The target was a density of 6.40 g/cm³, within 0.10 g/cm³, among 11 crystals that contain selenium. Each candidate was calculated separately with PBEsol in VASP 6.6.1.

The candidates and their known values of mean atomic mass were as follows.

```
candidate,structure,mean atomic mass (u)
ZnCdHg4Te3Se3,Cm,133.32
Bi2Se2O,P4/nmm,118.38
Hg4Te2SeS,P4/mmm,146.07
MgZn3SeS3,Cm,49.45
SrPbSe2,P4/mmm,113.19
Zn2TeSe,Pmn2_1,84.33
Cd4Pb4SeS7,Cm,98.86
MgCdHg3Se5,Imm2,113.33
Cd3HgSeS3,Pm,89.12
CoHSe2,Cmcm,54.47
SnPb2Se3,I4/mmm,128.34
```

Since earlier results for crystals that contain selenium had mostly paired a higher mean atomic mass with a higher density, this relation was used to pick the next candidate.

The search started with CoHSe2, for which the result was 5.62 g/cm³. The value lay below the target. Zn2TeSe, with a higher mean atomic mass of 84.33 u, was calculated next and gave 5.58 g/cm³. Zn2TeSe did not follow the expected trend. Its result lay further from the target, showing that more than the mean atomic mass mattered, and the search continued from there. Since the value was below the target, the search moved to a higher mean atomic mass with Cd4Pb4SeS7, at 98.86 u, which gave 5.80 g/cm³. A linear estimate through the last two results suggested a mean atomic mass near 138.49 u. The nearest remaining candidate, ZnCdHg4Te3Se3 at 133.32 u, yielded 7.26 g/cm³. The linear estimate from the last two results pointed to a mean atomic mass of about 113.02 u, and SrPbSe2, whose mean atomic mass was 113.19 u, came closest of the remaining crystals. It gave 6.43 g/cm³. This was the crystal that had been looked for, and the search ended.